At which biaxial strain in the (110) plane does the maximum zone-centre phonon frequency without LO shift of SiGe (zinc blende) reach 416.41 cm⁻¹, within 1.00 cm⁻¹? This is answered here by calculations with PBEsol in GPAW. The data set covers the settings -1.6, -0.8, 0, +0.8 and +1.6 % and no others.

We begin at 0 %, where the calculation gives 409.62 cm⁻¹. The value falls short of the target, but from one run the direction cannot be known. A second run at +1.6 % gives 403.13 cm⁻¹.

The last two results, joined by a straight line, reach the target at about -1.67 %. Taking the nearest available setting, -1.6 %, gives 423.26 cm⁻¹. A linear estimate from the last two results puts the target near -0.51 %. We run the closest available setting, -0.8 %, and obtain 416.63 cm⁻¹. The value is within the tolerance, which completes the search after four runs.

All runs discussed so far are collected in the following table, in the order they were made.

```json
[
  {"strain (%)": 0, "max. phonon at Γ, no LO shift (cm⁻¹)": 409.62},
  {"strain (%)": 1.6, "max. phonon at Γ, no LO shift (cm⁻¹)": 403.13},
  {"strain (%)": -1.6, "max. phonon at Γ, no LO shift (cm⁻¹)": 423.26},
  {"strain (%)": -0.8, "max. phonon at Γ, no LO shift (cm⁻¹)": 416.63}
]
```